Calculations with LDA in the unnamed code determine the biaxial strain in the (0001) plane that brings the minimum direct gap of Al3GaO6 (R3) to 5.345 eV within 0.030 eV. Of all settings, only -1.5, -0.75, 0, +0.75 and +1.5 % can be used for runs.

Run 1 at 0 %: 5.226 eV. Too low, direction unknown from one run. Second run at +0.75 % gives 5.020 eV. A straight line through the last two results points to about -0.43 %. The nearest setting, -0.75 %, gives 5.338 eV. The search is complete after three runs, as this result lies within tolerance.